Tuning the volume per atom of In3Au2Pd (R3m) through the pressure

The pressure is varied until the volume per atom of In3Au2Pd (R3m) lies within 0.08 Å³ of 21.46 Å³. The volume per atom is obtained with r2SCAN in the unnamed plane-wave code. Only the settings 0, 2, 4 and 8 GPa are available for calculation.

At 0 GPa, the first run yields 22.14 Å³. The last result was too high. The relevant physical fact is that pressure lowers the volume per atom. Accordingly, 4 GPa was chosen next. This run gave 21.26 Å³.

The runs at 0 GPa and 4 GPa lie on either side of the target. The next run, at 2 GPa, gives 21.67 Å³. No available setting meets the target of 21.46 Å³ within the tolerance. The target falls between the results for 2 GPa and 4 GPa, which are adjacent settings. Of these two, 4 GPa comes closest, with 21.26 Å³. Linear interpolation places the target at about 3.0 GPa.